Finding the share of Na replaced by Ag that gives NaInS2 (R-3m) a desired lattice parameter c

The question here is at which share of Na replaced by Ag the lattice parameter c of NaInS2 (R-3m) reaches 19.394 Å, within 0.060 Å. Calculations with PBEsol in the unnamed plane-wave code are used to answer it. Calculations are available only at the following settings: 0, 33.3, 66.7 and 100 %.

Starting at 33.3 %, the result is 19.511 Å. The value is too high, and the direction to move is not yet known, so a second run follows at 0 %. It yields 19.894 Å. That moved away from the target. The next run is therefore on the other side, at 66.7 %, and gives 19.188 Å. No available setting reaches the target of 19.394 Å within the tolerance. The neighbouring settings 33.3 % and 66.7 % give results on either side of the target, but both fall outside it. The closest is 33.3 %, with 19.511 Å. A straight line between the two results would reach the target at about 45 %.